# Candidates from crystals of space group P-4m2 that contain chlorine for a required mean nearest-neighbour distance

Aim: among 13 crystals of space group P-4m2 that contain chlorine, find one with a mean nearest-neighbour distance of 2.9546 Å (tolerance 0.0400 Å). Each candidate is calculated in turn with PBE, using VASP 6.6.1.

Before starting, the mean atomic mass of each crystal is available, as follows.

```
candidate       mean atomic mass (u)
Cs2Ge2Br3Cl3                    75.7
Cs2Sn2Br3Cl3                    84.9
Cs3RbPt2Cl12                    72.2
Cr2PCl                          42.6
CuAgCl2                         60.6
Co2PCl                          46.1
Mg2PCl                          28.8
Cs2Pb2I3Cl3                    116.7
Fe2PCl                          44.5
Cs2Pb2Br3Cl3                   102.6
CsK3Li2La2Cl12                  48.4
Cs2Ba2Br3Cl3                    88.7
Ni2PCl                          46.0
```

Past results for crystals of space group P-4m2 that contain chlorine: where the mean atomic mass is higher, the mean nearest-neighbour distance is mostly larger too. Choosing candidates on that basis.

Started with Co2PCl. Its mean nearest-neighbour distance comes out at 2.2170 Å. Since the last result is too low, tried Cs2Ba2Br3Cl3 (a higher mean atomic mass, 88.7 u) and got 3.2706 Å. The last two results, joined by a straight line, meet the target at a mean atomic mass of about 75.9 u. Of the remaining crystals, Cs2Ge2Br3Cl3 (75.7 u) is closest. It gives 2.9499 Å. This crystal meets the target of 2.9546 Å. Search ended after three runs.